The question here is at which biaxial strain in the (010) plane the volume per atom of SnO2 (Pbcn) reaches 12.104 Å³, within 0.020 Å³. Calculations with LDA in SIESTA 5.4.2 answer it. One thing to be aware of is that the setting cannot be varied freely. Runs are possible at -2, -1, 0, +1 and +2 % and at no other values.

A first run at -1 % gives 11.752 Å³. The current result is too low, and stretching a crystal usually gives it more volume. Putting those two together, the next setting to try was 0 %. It gave 11.856 Å³. The last two points, joined by a straight line, hit the target at about +2.4 %. The nearest setting to that is +2 %, which comes out at 12.111 Å³. That is within the tolerance, so the search stops here.